### Identifying a crystal with the target transverse speed of sound among crystals of space group C2/m

To find a transverse speed of sound of 2.43 km/s within 0.20 km/s among 10 crystals of space group C2/m, candidates are calculated one at a time with PET-MAD-S 1.6+D3(BJ) in UPET. The mean nearest-neighbour distance of each candidate, known from earlier calculations, is listed below.

| candidate | mean nearest-neighbour distance (Å) |
|---|---|
| Li2ScBiS4 | 2.620 |
| Sc5GaN6 | 2.193 |
| Sc4GaN5 | 2.190 |
| Zn2Cd2SiGeS8 | 2.366 |
| Sc5InN6 | 2.226 |
| Sb4Te5Se | 2.998 |
| Sb2Te2Se | 2.889 |
| Sc5AlN6 | 2.169 |
| ZrHfMo4O16 | 1.784 |
| NaIn2AgS4 | 2.673 |

Previous results for crystals of space group C2/m link a larger mean nearest-neighbour distance mostly to a lower transverse speed of sound, and the choice is based on this.

First, Sb2Te2Se is calculated, giving 1.69 km/s. A smaller mean nearest-neighbour distance should raise the result, so NaIn2AgS4 (2.673 Å) is calculated next, giving 2.07 km/s. A linear estimate from the last two results places the target at a mean nearest-neighbour distance of about 2.468 Å. The closest remaining candidate is Zn2Cd2SiGeS8, at 2.366 Å, which gives 2.47 km/s. This crystal matches the target of 2.43 km/s within tolerance and is the one sought, found after three runs.